Among 13 crystals of three elements, we calculate the minimum direct gap of one candidate at a time with PBE+D3(BJ) in VASP, looking for one within 0.20 eV of 2.20 eV. Before these calculations, the structures had been relaxed with PBEsol.

Here is the known mean atomic mass for each candidate:

```
candidate         mean atomic mass (u)
MgGeO3 (C2/c)                    28.99
Ga2InN3 (Cmc2_1)                 49.38
K6ICl5 (Cmmm)                    44.89
Mg2Zn3O5 (R3m)                   32.47
AlB2N3 (Cmc2_1)                  15.10
Mg2ZnO3 (P-3m1)                  27.00
AlIn3N4 (Cm)                     53.43
Mg5CdO6 (Cm)                     27.49
Tl3Cu5O4 (Cm)                    82.91
SiGe5N8 (I-4)                    35.95
NaBiS2 (R-3m)                    74.02
Zn5TeS4 (R3m)                    58.27
Na3AlP2 (Ibam)                   26.32
```

Previous results give us a rule of thumb for crystals of three elements. When their mean atomic mass is higher, their minimum direct gap is mostly smaller, and this guides the choice. The first candidate is Ga2InN3, with a minimum direct gap of 1.06 eV. That is too low, so the next pick has a lower mean atomic mass: Mg2Zn3O5, at 32.47 u. It gives 1.31 eV. That falls short of the target, which points to a lower mean atomic mass. The choice is AlB2N3, with a mean atomic mass of 15.10 u, and it comes out at 4.39 eV. Drawing a straight line through the last two points suggests a mean atomic mass of roughly 27.45 u. The nearest remaining candidate is Mg5CdO6 (27.49 u), which gives 2.38 eV. That matches the target of 2.20 eV, so this crystal is the one the search was after.